# Search for a specified bulk modulus among crystals that contain magnesium

Calculations with PET-OMat-S in UPET are used to search 13 crystals that contain magnesium for a bulk modulus of 55.8 GPa, within 3.0 GPa. One candidate is calculated at a time. Earlier calculations provide the volume per atom for each candidate. These values are given in the following table.

<table>
<tr><th>candidate</th><th>structure</th><th>volume per atom (Å³)</th></tr>
<tr><td>Mg2ZnN2</td><td>I4/mmm</td><td>12.21</td></tr>
<tr><td>CaMg2As2</td><td>P-3m1</td><td>23.77</td></tr>
<tr><td>Mg3Hg3SeS5</td><td>P3m1</td><td>25.58</td></tr>
<tr><td>Mg6BiAs3</td><td>R-3m</td><td>25.61</td></tr>
<tr><td>Ca2MgCdPd</td><td>Imm2</td><td>26.02</td></tr>
<tr><td>MgZnCd2Te4</td><td>Ama2</td><td>34.12</td></tr>
<tr><td>Mg6AuPd</td><td>P4/mmm</td><td>19.00</td></tr>
<tr><td>Li2MgSiS4</td><td>Pmn2_1</td><td>20.47</td></tr>
<tr><td>MgCd3HgSe5</td><td>Cm</td><td>29.46</td></tr>
<tr><td>Mg4SiGeO8</td><td>P3m1</td><td>11.09</td></tr>
<tr><td>Mg5SeS4</td><td>Cm</td><td>23.82</td></tr>
<tr><td>MgZnHgTe3</td><td>P3m1</td><td>33.63</td></tr>
<tr><td>MgSc4ZnSe8</td><td>F-43m</td><td>24.83</td></tr>
</table>

Earlier results for crystals that contain magnesium show that those with a larger volume per atom mostly have a lower bulk modulus. This guides the choice of the next candidate.

A first calculation, for Mg3Hg3SeS5, gives 50.6 GPa. Since the result falls short of the target, the next candidate should have a smaller volume per atom. This is Mg5SeS4 (23.82 Å³), which gives 52.2 GPa. Drawing a straight line through the two most recent results gives a volume per atom of roughly 19.86 Å³. Among those left, Li2MgSiS4 (20.47 Å³) is nearest and yields 41.3 GPa. The result for Li2MgSiS4 moved away from the target, contrary to the rule of thumb. This indicates that the volume per atom is not the sole factor. The search continues. With the result too low, a candidate with a smaller volume per atom is selected, namely Mg6AuPd at 19.00 Å³. It yields 57.6 GPa. The target is met by Mg6AuPd, at 57.6 GPa. In total, four runs were required.